Target: a change in volume per atom of -2.10 % for NbMoSeS3 (P3m1), within 0.10 %. Setting to vary: pressure. Each value is calculated with r2SCAN+D3(BJ) in the unnamed code. The setting is limited to a fixed set. It can take 0.5, 1, 1.5 and 2 GPa, and nothing in between.

We start at 1.5 GPa. The result is -2.96 %. That is below the target. A single run cannot tell the direction, so we also try 2 GPa. It gives -3.77 %. The linear estimate from the last two runs is about 0.97 GPa. We take 1 GPa, the closest available setting. The result is -2.08 %. The result lies within the tolerance, so the search is over.